AlGa3InSb5 (Imm2): adjusting biaxial strain in the (001) plane to reach a set mean nearest-neighbour distance

Task: find the biaxial strain in the (001) plane at which the mean nearest-neighbour distance of AlGa3InSb5 (Imm2) reaches 2.6957 Å, within 0.0020 Å. Calculations with PBE+D4 in CP2K answer this. At -2.4, -1.2, 0, +1.2 and +2.4 % a run is possible, and at no other setting.

A first calculation at −1.2 % returns 2.6727 Å.

Current value: too low. It is known that stretching a crystal usually moves its atoms apart. Accordingly, +1.2 % comes next and gives 2.6960 Å. Here the search ends, since the result is within the tolerance.